The question here is at which strain along [0001] under uniaxial stress the band gap of Zn2TeS (R3m) reaches 0.269 eV, within 0.006 eV. I answered it with PBEsol calculations in SIESTA. I could run the calculations only at the following settings: 0, +0.75, +1.5 and +2.25 %.

I began at +1.5 %, which gave 0.225 eV.

Too low a value and no indication of direction led to a second run, at +2.25 %, which yielded 0.192 eV.

The last two runs, joined by a straight line, point to about +0.50 %. I therefore calculated at +0.75 % and obtained 0.269 eV.

With this value inside the tolerance, I ended the search, having made three runs.